Identification of a crystal of prescribed maximum atomic spin moment among crystals of space group Cm that contain sulfur

To find which of 9 crystals of space group Cm that contain sulfur has a maximum atomic spin moment of 4.40 μB within 0.10 μB, calculations with PBE in VASP 6.6.1 were carried out candidate by candidate. The candidates are listed below together with their mean nearest-neighbour distance, as determined in earlier calculations.

| candidate | mean nearest-neighbour distance (Å) |
|---|---|
| MnHgS2 | 2.436 |
| Zr2FeSe2S2 | 2.413 |
| Ca2Ir2SO5 | 2.142 |
| CdCuSeSO8 | 1.668 |
| MnZnCd2S4 | 2.424 |
| MgMnS2 | 2.596 |
| Mn2TeS | 2.518 |
| MnFeSO | 2.020 |
| MnCoSO | 2.007 |

Earlier results for crystals of space group Cm that contain sulfur show that those with a larger mean nearest-neighbour distance mostly have a larger maximum atomic spin moment. This relation was used to guide the choice of candidates. A value of 2.23 μB was obtained for the first candidate, Zr2FeSe2S2. This result is too low, so a candidate with a larger mean nearest-neighbour distance was taken next: MgMnS2, with a mean nearest-neighbour distance of 2.596 Å. It gave 4.31 μB. The target is met by MgMnS2, at 4.31 μB.